Which biaxial strain in the (11-20) plane gives MgGeO3 (R32) a band gap of 2.89 eV, within 0.02 eV? Runs with PBE+D3 in CP2K settle it. Atomic positions and cells were first relaxed with r2SCAN. Calculations can be done at -1.6, -0.8, 0, +0.8 and +1.6 % and at no other setting.

A run at 0 % yields 3.01 eV. That is too high, and one run does not show which way to go. A second run at -1.6 % gives 3.16 eV. A linear estimate from the last two runs puts the target near +1.28 %. The closest setting, +1.6 %, gives 2.79 eV. A straight line through the two latest runs points to about +0.74 %. The run at +0.8 %, closest to it, gives 2.90 eV. That result is close enough to 2.89 eV. The search stops after four runs.

The table below lists all runs in the order they were made.

| strain (%) | band gap (eV) |
|---|---|
| 0 | 3.01 |
| -1.6 | 3.16 |
| 1.6 | 2.79 |
| 0.8 | 2.90 |